# A screen of crystals of space group R3m for a target minimum direct gap

We searched 10 crystals of space group R3m for a minimum direct gap of 0.326 eV (within 0.060 eV). The minimum direct gap of each candidate was computed in turn with PBE in GPAW. We start from the formation energy values of the candidates, which earlier calculations have already provided.

| candidate | formation energy (eV/atom) |
|---|---|
| MgHgS2 | -0.80 |
| Cu4SnP10 | -0.15 |
| Al3In2P5 | -0.46 |
| Mg2AsBr | -0.77 |
| K4ZnBiAs | -0.41 |
| Nb2MnCoSb2 | -0.33 |
| Si3Sn | 0.14 |
| PbTiO3 | -2.27 |
| MgZnSe2 | -0.97 |
| CaZnPI | -0.98 |

For crystals of space group R3m, earlier results indicate that the minimum direct gap is mostly smaller where the formation energy is higher. We rely on this when choosing candidates.

1. The search starts with K4ZnBiAs, which gives 0.549 eV.
2. Since the value is too high, the next candidate should have a higher formation energy. We chose Cu4SnP10, with -0.15 eV/atom, and found 0.851 eV.
3. Cu4SnP10 does not follow the rule of thumb: its result lies further from the target, so the formation energy is not the whole story. The search continues. To bring the result down, we pick a crystal with a higher formation energy, namely Si3Sn (0.14 eV/atom), and obtain 0.277 eV.

This meets the target of 0.326 eV within the tolerance, so the search ends with this crystal.